The aim is to find which of 8 crystals that contain titanium has a formation energy of −0.7914 eV/atom, within 0.0900 eV/atom, calculating one candidate at a time with LDA in Quantum ESPRESSO.

Each candidate's mean nearest-neighbour distance, taken from earlier calculations, appears in the following table.

```
candidate              mean nearest-neighbour distance (Å)
KBaTi2O6 (P4/mmm)                                     2.11
Ti2N (P-31m)                                          2.05
TiRuO3 (R3c)                                          1.95
Ba2TiSnO6 (P4/mmm)                                    2.14
TiPtSi (half-Heusler)                                 2.51
Ti2AlRu (P4/mmm)                                      2.64
Mg2TiSn3O10 (Cm)                                      1.96
Zr2HfTiO8 (I-4)                                       1.96
```

Guiding the choice is a rule from earlier results for crystals that contain titanium: a larger mean nearest-neighbour distance mostly comes with a higher formation energy.

For the first candidate, Mg2TiSn3O10, the formation energy comes out at −2.4869 eV/atom. Since the result is too low, TiPtSi is chosen next for its larger mean nearest-neighbour distance of 2.51 Å, and it gives −1.0020 eV/atom. Next, Ti2AlRu is chosen, since its mean nearest-neighbour distance of 2.64 Å lies nearest to the 2.59 Å given by a straight line through the last two results. It gives −0.5179 eV/atom. After three runs, the search has not found the wanted crystal. The results so far, together with the rule that guided the search, place its mean nearest-neighbour distance between 2.51 Å and 2.64 Å, yet none of the untried candidates falls in that range. The closest result came from TiPtSi, with −1.0020 eV/atom.